The search covers 13 crystals of space group Fmm2 and seeks a density of 4.6 g/cm³, within 0.4 g/cm³. Each step is one PET-OMat-S calculation in UPET 0.3.1. The table lists the known mean atomic mass of each candidate.

| candidate | mean atomic mass (u) |
|---|---|
| Si4Ge3Sn | 56.12 |
| Al2B2P3N | 22.81 |
| Al2Ga2Bi3As | 111.91 |
| FeCoNi2B2 | 42.30 |
| Al4CoNi2Rh | 48.39 |
| Al2Ga2AsN3 | 38.79 |
| FeCoPt2B2 | 87.76 |
| FeCoPd2B2 | 58.21 |
| Cu2SiP2Cl2 | 41.15 |
| TaWMo | 153.58 |
| NbWMo | 124.23 |
| Si2SnC | 46.72 |
| Ti2V2Si3Ge | 44.31 |

Earlier results for crystals of space group Fmm2 show that those with a higher mean atomic mass mostly have a higher density. This guides the choice.

First candidate: FeCoNi2B2, with 8.0 g/cm³.

The result is above the target. A lower mean atomic mass is needed, so Al2B2P3N (22.81 u) comes next and gives 2.8 g/cm³.

Linear estimate from the last two results: mean atomic mass about 29.56 u. The nearest remaining candidate, Al2Ga2AsN3 at 38.79 u, gives 4.7 g/cm³.

This is the crystal sought, and the search stops here after three runs.